Which of the crystals that contain germanium has the wanted formation energy

This search looks among 11 crystals that contain germanium for one with a formation energy of -1.7106 eV/atom, within 0.0700 eV/atom. Candidates are calculated one by one with RPBE in SIESTA.

Earlier calculations report the mean nearest-neighbour distance for all candidates. The values are collected in the following table.

| candidate | mean nearest-neighbour distance (Å) |
|---|---|
| Li2ZnGe2O6 (P2) | 1.84 |
| ZrWGe (Ima2) | 2.71 |
| Ti2SiGe (C2/m) | 2.64 |
| Co2Pt2Si3Ge (Pm) | 2.33 |
| NbGe2Sn (P-4m2) | 2.63 |
| ZnGeN2 (P3m1) | 1.92 |
| CoNiSiGe (Pm) | 2.33 |
| Ni4Si3Ge (Pm) | 2.33 |
| SiGeO4 (I4_1md) | 1.81 |
| Ta2WGe6 (C222) | 2.69 |
| GeSn6Pb9 (R3m) | 2.97 |

Among crystals that contain germanium, a larger mean nearest-neighbour distance mostly goes with a higher formation energy. This follows from earlier results and guides the search. The first candidate is CoNiSiGe. Its formation energy comes out at -0.2882 eV/atom. The result is above the target. The next choice is SiGeO4, with a smaller mean nearest-neighbour distance of 1.81 Å. It gives -1.7512 eV/atom. This crystal is the one we looked for. The search ends here.